### Tuning the electron affinity of HfO2 (P4_2/nmc) by thickness of a film with (100) faces

The aim is to find the thickness of a film with (100) faces at which HfO2 (P4_2/nmc) has an electron affinity of 1.217 eV to within 0.020 eV. Each run is a PBE0@PBE calculation in GPAW 26.7.0. Before these calculations, the structures were relaxed with r2SCAN. Runs are restricted to 3.6, 5.3, 7.1 and 8.9 Å, with no intermediate settings possible.

We start at 3.6 Å and obtain 1.381 eV.

Too high a value from the first run, made at the outermost setting, leaves one side to search. Running 7.1 Å next yields 1.224 eV. This is within the tolerance, so the search ends after two runs.